Among 13 crystals that contain lanthanum, which one reaches a formation energy of -3.06 eV/atom, to within 0.10 eV/atom? Candidates are calculated one by one with LDA in Quantum ESPRESSO 7.5.

Earlier calculations already give the mean nearest-neighbour distance for every candidate. These values are collected in the following table.

\begin{tabular}{lrr}
\hline
candidate & structure & mean nearest-neighbour distance (Å) \\
\hline
La2TiRuO6 & P4/mmm & 2.076 \\
Sr2LaNbO6 & Amm2 & 2.070 \\
LaNi2P2 & I4/mmm & 2.420 \\
La4SbAs3 & Pm-3m & 3.079 \\
LaI3 & R-3 & 3.116 \\
La2Pd4AsP3 & Amm2 & 2.523 \\
LaZn & CsCl type & 3.153 \\
LaFeO3 & cubic perovskite & 2.040 \\
LaY & WC type & 3.524 \\
La4AsP3 & Pm-3m & 2.986 \\
LaNbO4 & C2/c & 1.969 \\
KLaZr2O6 & I-42m & 2.173 \\
La2TiFeS6 & Fm-3m & 2.397 \\
\hline
\end{tabular}

The choice is guided by earlier results for crystals that contain lanthanum. In these, crystals with a larger mean nearest-neighbour distance mostly also have a higher formation energy.

First candidate: LaI3, with a formation energy of -1.83 eV/atom. That is too high, so the next candidate should have a smaller mean nearest-neighbour distance: La2Pd4AsP3, with 2.523 Å. It gives -1.04 eV/atom. The result for La2Pd4AsP3 moved away from the target, against the rule of thumb, so mean nearest-neighbour distance is not all that matters. The search continues. Since the value is too high, a smaller mean nearest-neighbour distance is needed. LaNbO4 has 1.969 Å and gives -3.51 eV/atom. A linear estimate from the last two results gives a mean nearest-neighbour distance of about 2.070 Å. The closest remaining candidate is Sr2LaNbO6 (2.070 Å). Its result is -3.18 eV/atom. The last two results, on a straight line, call for a mean nearest-neighbour distance near 2.107 Å. La2TiRuO6 comes closest with 2.076 Å and gives -3.04 eV/atom. So this is the crystal that fits the target of -3.06 eV/atom. The search ends after five runs.